## Matching a desired minimum direct gap within crystals of two elements

A minimum direct gap of 0.28 eV, within 0.07 eV, was sought among 10 crystals of two elements by calculating one candidate at a time with WC in Quantum ESPRESSO. The structures used had been relaxed beforehand with PBE.

The candidates are listed below together with their known mean atomic mass.

```
candidate          mean atomic mass (u)
ZrO2 (fluorite)                    41.1
TiO2 (I4_1/amd)                    26.6
RuSi (P2_13)                       64.6
TiO2 (rutile)                      26.6
GaN (rock salt)                    41.9
Cs2Pt (P6_3/mmc)                  153.6
GaN (zinc blende)                  41.9
Ga2S3 (Cc)                         47.1
RuAs2 (Pnnm)                       83.6
Ga2O3 (Ia-3)                       37.5
```

The selection was guided by earlier results for crystals of two elements, in which a higher mean atomic mass is mostly accompanied by a smaller minimum direct gap.

1. First, Ga2S3 was calculated, yielding a minimum direct gap of 1.55 eV.
2. A crystal with a higher mean atomic mass was needed after this high value, and RuSi, at 64.6 u, was calculated, giving 0.32 eV.

With this, the sought crystal was found after two runs in total.